## Search for the biaxial strain in the (110) plane that gives VO2 (rutile) a target density

The question is at which biaxial strain in the (110) plane the density of VO2 (rutile) reaches 4.603 g/cm³, within 0.009 g/cm³. Calculations with r2SCAN in the unnamed plane-wave code answer it. Only the settings -0.75, 0, +0.75 and +1.5 % are available for runs.

A first run at 0 % gives 4.721 g/cm³. The last result was too high. It follows from physics that stretching a crystal usually lowers its density. The search accordingly proceeds to +0.75 %. The run gives 4.663 g/cm³.

A linear estimate from the last two runs gives about +1.53 %. The closest setting available is +1.5 %. The run there gives 4.606 g/cm³. This value is within the tolerance around the target of 4.603 g/cm³. The search is complete after three runs.